For 12 films with (11-20) faces, PBEsol calculations in Quantum ESPRESSO determine the electron affinity one crystal at a time until one matches 3.71 eV within 0.04 eV. Earlier calculations supply these values of the band gap for the candidates:

| candidate | crystal structure | film | band gap (eV) |
|---|---|---|---|
| LaGaO3(11-20) | R-3c | 5.5 Å | 3.0 |
| In5As4P(11-20) | R3m | 8.6 Å | 0.9 |
| GaAs(11-20) | wurtzite | 6.0 Å | 0.8 |
| Zn4CdS5(11-20) | R3m | 5.8 Å | 2.4 |
| Pb5SeS4(11-20) | R-3m | 8.4 Å | 1.2 |
| MgCd4Te2Se3(11-20) | R3m | 8.8 Å | 1.5 |
| MnCdTe2(11-20) | P3m1 | 6.8 Å | 0.4 |
| Pb5Te2Se2S(11-20) | R3m | 8.8 Å | 1.0 |
| GaIn4SbAs4(11-20) | R3m | 6.5 Å | 0.3 |
| Al2In3Sb4As(11-20) | R3m | 4.4 Å | 1.3 |
| MgSe(11-20) | wurtzite | 8.4 Å | 2.8 |
| MgHgTeSe(11-20) | R3m | 6.7 Å | 1.4 |

In earlier results, films with (11-20) faces whose band gap is larger mostly show an electron affinity that is smaller. The choice of candidates relies on this.

The first candidate is Pb5Te2Se2S(11-20), with an electron affinity of 3.80 eV.

To bring the value down, the next candidate is Al2In3Sb4As(11-20), with a larger band gap of 1.3 eV. It gives 3.76 eV.

A linear estimate from the last two results places the target near a band gap of 1.7 eV. The closest remaining candidate is MgCd4Te2Se3(11-20), at 1.5 eV, which yields 4.08 eV.

With MgCd4Te2Se3(11-20), the value moves away from the target, which shows that the band gap is not the only factor at work. Since the value is too high, we move to a larger band gap and calculate Zn4CdS5(11-20) (2.4 eV), which yields 3.72 eV.

That matches the target of 3.71 eV within the tolerance, and the search ends after four runs.